So, for V5SiB2 (I4/mcm), we're looking for the biaxial strain in the (100) plane where the mean nearest-neighbour distance comes out at 2.1895 Å, within 0.0008 Å. Each run is a PET-OMat-S calculation in UPET. Before guessing, remember that the setting can only be -1.6, -0.8, 0, +0.8 and +1.6 %, because those are the runs we are able to do.

The first run, at -1.6 %, gives 2.1624 Å. With the value too low, and given that stretching a crystal usually moves its atoms apart, the next setting to try is 0 %. It gives 2.1854 Å. That went the right way but not far enough, so we go on to +1.6 %, which gives 2.1891 Å. That is within the tolerance, so we stop.